At which pressure does the lattice parameter a of Sr2TiO4 (I4/mmm) come to 3.859 Å, to within 0.003 Å? We answer this question with r2SCAN calculations in VASP 6.6.1. Only the settings 0, 2, 4, 6 and 8 GPa may be used for runs. Intermediate values are not accessible.

The calculation at 0 GPa, our starting point, gives 3.894 Å. As the value found so far is too high and pressure usually shortens the lattice parameters, the search continues with 4 GPa. The result at this setting is 3.859 Å. This value is close enough to 3.859 Å, and the search is complete after two runs.